The task is to pick out, among 11 crystals of space group R3m, one with a band gap of 0.99 eV, within 0.05 eV. Each candidate is calculated in turn with TM in VASP 6.6.1. The structures themselves were not optimized in this step but had already been relaxed with r2SCAN.

The table below lists the mean atomic mass of each candidate, which is already known.

```
candidate  mean atomic mass (u)
Sc4ZnAs4S                    58
InSiP                        58
Cd5Te2Se3                   105
AlSiP                        29
Ga4In3P7                     60
InCdSbS                      95
TlSiP                        88
Ga4In3Sb7                   105
GaSiP                        43
InGaZnO4                     45
Zn5Te2Se3                    82
```

Past results for crystals of space group R3m suggest that a higher mean atomic mass mostly comes with a smaller band gap. The search leans on that tendency when picking candidates.

The search starts with TlSiP, which gives 0.00 eV. Since the value is below the target, the search moves to a crystal with a lower mean atomic mass, namely GaSiP (43 u), which gives 1.01 eV. That falls inside the tolerance, so this is the crystal the search set out to find.